For Al4SbAs3 (Pmm2), we look for the share of As replaced by P that brings the formation energy to -0.47 eV/atom, within 0.01 eV/atom. Each run uses PBE in Quantum ESPRESSO. The runs are limited to 0, 33.3, 66.7 and 100 %, and nothing in between.

We begin with 33.3 %, which gives -0.41 eV/atom.

That lands above the target. To see which way to go, we run a second time at 100 % and get -0.48 eV/atom. We now hit -0.47 eV/atom within the tolerance, which finishes the search after two runs.